**Screening crystals of space group I4/mmm that contain nickel for a target Debye temperature**

Question: which of 8 crystals of space group I4/mmm that contain nickel reaches a Debye temperature of 423 K, to within 7 K? Candidates are run one after another with r2SCAN in the unnamed plane-wave code. Here is the mean atomic mass of every candidate, known beforehand:

```
candidate  mean atomic mass (u)
NbAl5Ni2                   43.2
TaNi3                      89.3
NiCu2Ag                    73.4
NiCu2Pt                    95.2
Al2NiPt5                  136.0
LiNi8                      52.9
Al2Ni5Pt                   67.8
Ni8W                       72.6
```

For crystals of space group I4/mmm that contain nickel, earlier results point to a rule: a higher mean atomic mass usually means a lower Debye temperature. That guides the choice of candidates.

1. The search begins with NiCu2Pt, at 307 K.
2. The result is below the target, so the next candidate should have a lower mean atomic mass. LiNi8, with 52.9 u, comes out at 497 K.
3. A linear estimate from the last two results points to a mean atomic mass of about 69.4 u. The closest remaining candidate is Al2Ni5Pt, at 67.8 u, and it gives 478 K.
4. Too high. We move to a higher mean atomic mass and try TaNi3 (89.3 u), which gives 420 K.

So this is the crystal we were looking for.